Hg2TeSe (R3m): finding the pressure that gives a chosen mean nearest-neighbour distance

We want to find the pressure at which Hg2TeSe (R3m) has a mean nearest-neighbour distance of 2.690 Å, allowing a tolerance of 0.005 Å. The calculations use PBE+D3 in CP2K. The calculations are restricted to the following settings: 0, 1.5, 3 and 6 GPa.

The first run, at 0 GPa, gives 2.721 Å.

Because pressure usually brings the atoms closer together, a result that is too high tells us which side of the range to try next. We therefore choose 1.5 GPa and obtain 2.693 Å. This lies within the tolerance, which completes the search.